The question addressed is at which biaxial strain in the (0001) plane the strain normal to the plane of Zr3Hf2CN4 (R-3m) comes to 0.42 %, within 0.08 %. It is answered with PBEsol calculations in VASP 6.6.1. The available settings are limited to -1, -0.5, +0.5 and +1 %.

The initial calculation is performed at -1 % and yields 0.85 %. Because a crystal that is stretched in a plane usually gets thinner across it, and the value so far is too high, the search was moved to -0.5 %. A value of 0.42 % was found. This lies within the tolerance of the target, and the search is stopped here.